The task was to determine the strain along [100] under uniaxial stress that brings the transverse strain of WSnO5 (Pm) to -0.222 % within 0.040 %. I used PBEsol in VASP for this. Please keep in mind that the runs are restricted to -2.4, -1.2, +1.2 and +2.4 %.

The starting point was +2.4 %, where the result was -0.496 %.

With the result too low, I relied on the fact that a crystal that is stretched in one direction usually shrinks across it. That points towards +1.2 %, which gave -0.223 %.

With this result the target is met within the tolerance, after two runs.